Question: which of 15 crystals of space group Pm reaches a volume per atom of 11.9 Å³, within 0.7 Å³? I compute candidates one by one using r2SCAN in VASP.

Each candidate's mean atomic mass is known in advance. The table gives it.

| candidate | mean atomic mass (u) |
|---|---|
| HfSiGe2O8 | 40.0 |
| MgCdHg2SeS3 | 89.1 |
| In3AgSbAsSe2 | 100.9 |
| Al3Ga2InSb6 | 88.8 |
| GaInAsN | 68.4 |
| Zn2Cd2Se3S | 78.1 |
| Pd3Pt2IrGe3 | 124.4 |
| Al3Ga5C6 | 35.8 |
| AlGaIn2N4 | 47.8 |
| Ge12SnC3 | 64.1 |
| HfCo2NiSi4 | 58.4 |
| Si8Ge3C5 | 31.4 |
| LaLuY2O6 | 58.8 |
| Zr3Hf3C2N4 | 74.1 |
| NiPd3Ir2Si3 | 94.1 |

Earlier results for crystals of space group Pm show that those with a higher mean atomic mass mostly have a larger volume per atom. I use this to guide the choice.

The first candidate is MgCdHg2SeS3, and its volume per atom comes out as 25.9 Å³. The result is above the target. Next is Al3Ga5C6, whose mean atomic mass is lower at 35.8 u. It gives 12.0 Å³. That puts it within the tolerance of the target, so this is the crystal sought, found after two runs.